The aim is to find the biaxial strain in the (0001) plane at which the mean nearest-neighbour distance of Cu3TeS3Cl (R3m) equals 2.3265 Å to within 0.0005 Å. I use SevenNet-0 calculations carried out with SevenNet. The settings available to me were -1.6, -0.8, 0, +0.8 and +1.6 %, and I have no results in between.

The initial run at −1.6 % gives a value of 2.3237 Å.

At this point my result was too low. It is known that stretching a crystal usually moves its atoms apart, so the next setting I chose was −0.8 %, and it yielded 2.3262 Å. This matches the target of 2.3265 Å within the tolerance, so I stopped the search after two runs.